At which share of Si replaced by Sn does the lattice parameter c of Si3Ge (R3m) reach 19.5217 Å, within 0.1000 Å? To answer this, calculations with PBEsol in the unnamed code are run at several settings. Runs can be made at 0, 16.7, 50, 83.3 and 100 %, but not at values in between or beyond these.

A first calculation at 50 % returns 20.5136 Å. The value so far lies above the target. Since one run cannot show the direction to go, we try 0 % next and obtain 18.9867 Å. Drawing a straight line through the two latest results, we expect the target near 18 %. We therefore run at 16.7 %, the closest setting available, and obtain 19.5425 Å. This meets the target of 19.5217 Å within the tolerance, and so the search is finished.